The work function of films that contain tin: a search for a target value

The question is this. Which of 13 films that contain tin has a work function of 4.30 eV, within 0.03 eV? The work function is calculated for one candidate at a time, with r2SCAN in VASP 6.6.1.

We begin with known results. Earlier calculations provide the mean nearest-neighbour distance of each candidate, as listed below.

\begin{tabular}{lrrr}
\hline
candidate & crystal structure & film & mean nearest-neighbour distance (Å) \\
\hline
Sn3Te2Se(010) & C2/m & 19.7 Å & 2.958 \\
KSnAs(10-10) & P6\_3mc & 10.7 Å & 2.884 \\
NiAg2Sn(100) & P4/nmm & 8.4 Å & 2.645 \\
PdSn(100) & Pnma & 12.2 Å & 2.676 \\
PtSn4(110) & Ccce & 8.4 Å & 2.700 \\
RhSn(001) & P2\_13 & 7.7 Å & 2.648 \\
LiCdPtSn(110) & F-43m & 4.6 Å & 2.768 \\
AuSn4(001) & Ccce & 9.8 Å & 2.787 \\
Si2GeSnC2(100) & I-4m2 & 6.9 Å & 2.003 \\
PtSn(10-10) & NiAs type & 7.1 Å & 2.687 \\
ScSn3(0001) & P6\_3/mmc & 8.4 Å & 3.058 \\
WSn2(0001) & P6\_222 & 10.0 Å & 2.760 \\
SnAs(110) & rock salt & 16.2 Å & 2.767 \\
\hline
\end{tabular}

For films that contain tin, earlier results indicate that the mean nearest-neighbour distance and the work function tend to move in opposite directions. This informs which candidate to try.

1. A first calculation, for KSnAs(10-10), gives a work function of 3.07 eV.
2. The value is too low. A smaller mean nearest-neighbour distance is called for, so Si2GeSnC2(100) comes next (2.003 Å). The result is 4.58 eV.
3. Too high. We move to a larger mean nearest-neighbour distance and select NiAg2Sn(100), with 2.645 Å. There the value is 4.41 eV.
4. The value is too high. A larger mean nearest-neighbour distance is called for, so PtSn4(110) comes next (2.700 Å). The result is 4.30 eV.

This is the crystal we were looking for.